At which strain along [010] under uniaxial stress does the volume per atom of Ga2BP3 (Cmc2_1) reach 17.00 Å³, within 0.02 Å³? We answer this with r2SCAN calculations in the unnamed code. We pick the answer from -1.5, -0.75, 0, +0.75 and +1.5 %, because those are the only settings we can run.

Our first run uses 0 % and returns 16.95 Å³.

The current value is too low. Physics tells us that stretching a crystal usually gives it more volume. On that basis we pick +1.5 % next and get 17.12 Å³.

Fitting a straight line to the last two runs puts the target near +0.44 %. We take +0.75 %, the closest setting, which yields 17.03 Å³.

The search ends without a match. The neighbouring settings 0 % and +0.75 % bracket 17.00 Å³, yet both results miss the tolerance. +0.75 % comes closest at 17.03 Å³, and linear interpolation between the two puts the target at about +0.47 %.